Finding a chosen formation energy among crystals that contain titanium

Which of 10 crystals that contain titanium has a formation energy of −1.5727 eV/atom, within 0.0500 eV/atom? The formation energy is calculated for one candidate at a time. The calculations use PET-OMAD-S in UPET 0.3.1. The table below shows the volume per atom for each candidate. These values come from earlier calculations.

| candidate | structure | volume per atom (Å³) |
|---|---|---|
| TiTa2W | C2/c | 16.7 |
| HfTiTaN3 | P-3m1 | 10.4 |
| Ti3Nb3Si4 | Amm2 | 15.2 |
| TiRh2W | P4/mmm | 14.4 |
| Ti4AlInC2 | P-6m2 | 14.1 |
| TiTaN2 | R-3m | 9.9 |
| Ti2NbVPdSi3 | Pmmm | 14.1 |
| TiGaCu2 | Heusler | 13.1 |
| Ti2Ta2NbC5 | Imm2 | 10.6 |
| HfTiSi2 | Pmc2_1 | 15.7 |

The choice is guided by earlier results. In crystals that contain titanium, the volume per atom and the formation energy mostly rise together. A larger volume per atom points to a higher formation energy. The search begins with HfTiSi2. The formation energy is −0.8539 eV/atom. This lies above the target. A smaller volume per atom should help. TiGaCu2 is taken next, with a volume per atom of 13.1 Å³. The result is −0.2745 eV/atom. This step went the wrong way. TiGaCu2 was chosen for its volume per atom, but the result moved away. The volume per atom alone does not decide. The search continues. Since the value lies above the target, TiTaN2 follows, with its smaller volume per atom of 9.9 Å³. It yields −1.5587 eV/atom. The value lies within the tolerance. The crystal we wanted has been found.